Which of 13 crystals that contain neodymium has a maximum atomic spin moment of 3.290 μB, within 0.020 μB? The maximum atomic spin moment is calculated with PBE in VASP 6.6.1, one candidate at a time.

Each candidate's mean nearest-neighbour distance, taken from earlier calculations, is listed below.

```
candidate                  mean nearest-neighbour distance (Å)
LaNd (R-3m)                                              3.682
CsNdTi2O6 (P4/mmm)                                       2.138
NdRuO3 (cubic perovskite)                                2.143
NdY (R-3m)                                               3.614
Nd2SO2 (P-3m1)                                           2.482
Nd2CoO4 (I4/mmm)                                         2.100
LaNdCuO4 (I4mm)                                          2.192
NdMn6Si3Ge3 (P3m1)                                       2.502
NdN (rock salt)                                          2.549
NdPdBi (half-Heusler)                                    2.981
LiNd2AgAs4 (P-4m2)                                       2.811
NdNiAuSi3 (P-6m2)                                        2.600
NdAuIrSi3 (P-6m2)                                        2.657
```

In earlier results for crystals that contain neodymium, mean nearest-neighbour distances and maximum atomic spin moments mostly rise together, a larger mean nearest-neighbour distance going with a larger maximum atomic spin moment. This guides the choice.

1. The first run, for NdRuO3, gives 3.159 μB.
2. The result is too low. Nd2SO2, with the larger mean nearest-neighbour distance of 2.482 Å, follows and gives 2.816 μB.
3. Nd2SO2 contradicts the rule of thumb, moving away from the target. The mean nearest-neighbour distance is not all that counts, and the search goes on. As that fell short of the target, LaNd followed, a crystal with a larger mean nearest-neighbour distance (3.682 Å), and it gave 3.290 μB.

This matches 3.290 μB within the tolerance, so this crystal is the one looked for.